Which of 9 crystals of space group Cm has a minimum direct gap of 1.47 eV, within 0.04 eV? Candidates are calculated one after another with PBEsol, run in GPAW.

The candidates and their formation energy, taken from earlier calculations:

```
candidate   formation energy (eV/atom)
CsRbGa6                         -0.185
Ge4TeSeS2                       -0.214
Cd4Pb4SeS7                      -0.469
Si3Ge2                           0.013
AlGa5As6                        -0.327
HfIn2GeO7                       -2.093
Zn2Cd2SeS3                      -0.673
Zn3SnO4                         -1.277
Ta3VO10                         -2.523
```

Earlier results for crystals of space group Cm show that those with a higher formation energy mostly have a smaller minimum direct gap. This was used to guide the choice.

First candidate: CsRbGa6. Result: 0.45 eV. Too low. Next comes Zn3SnO4, whose formation energy is lower (-1.277 eV/atom). Result: 1.47 eV. This crystal meets the target. The search was completed in two runs.